## A target minimum direct gap among crystals that contain aluminium

This part records a search among 14 crystals that contain aluminium for a minimum direct gap of 0.42 eV, within 0.07 eV. Each candidate was calculated on its own with RPBE in GPAW.

Here are the candidates with their mean atomic mass, which I had before the search.

```
candidate	mean atomic mass (u)
AlAs (zinc blende)	50.95
AlGaCu2O4 (P-3m1)	35.97
InAlN2 (R-3m)	42.45
AlAs (wurtzite)	50.95
Al3GaAs2P2 (Fmm2)	45.31
AlIn3N4 (P-43m)	53.43
Al2InSb3 (P3m1)	89.01
ScAlN2 (P3m1)	24.99
AlAs (Pa-3)	50.95
AlGa2P3 (I-4m2)	43.23
GaAlSb2 (P-4m2)	85.06
Al2InSb3 (I-4m2)	89.01
AlInCu2O4 (P-3m1)	41.61
Al2InAs3 (P3m1)	65.59
```

In my earlier results for crystals that contain aluminium, those with a higher mean atomic mass mostly have a smaller minimum direct gap. I used this to guide the choice, but only within crystals that contain aluminium.

I started with ScAlN2, whose minimum direct gap came out as 3.26 eV.

The value lies above the target, so I went on to Al2InSb3 (P3m1), whose mean atomic mass is higher (89.01 u). It gave 0.40 eV.

With this result within the tolerance, the search is over after two runs, and this is the crystal I was after.